The aim is to identify the biaxial strain in the (110) plane for which Sr2TiSnO6 (P4/m) exhibits a volume per atom of 12.70 Å³ within 0.02 Å³. The calculations employ PBE as implemented in VASP. The set of settings at which runs were possible comprises -2.25, -1.5, -0.75 and 0 % and no others.

The search starts at 0 % and returns 13.01 Å³. The current value is too high. As stretching a crystal usually gives it more volume, the appropriate next setting is -1.5 %, for which the calculation returned 12.75 Å³. The result approached the target without attaining it, and the next setting, -2.25 %, lies further on. It returns 12.63 Å³. The target of 12.70 Å³ lies between the results for -2.25 % and -1.5 %, which are neighbouring settings, but neither result falls within the tolerance. The closer of the two is -1.5 %, at 12.75 Å³. Linear interpolation between them reaches the target at approximately -1.81 %.

All runs described above are collected in the table below, in chronological order.

```
strain (%)  volume per atom (Å³)
0                          13.01
-1.5                       12.75
-2.25                      12.63
```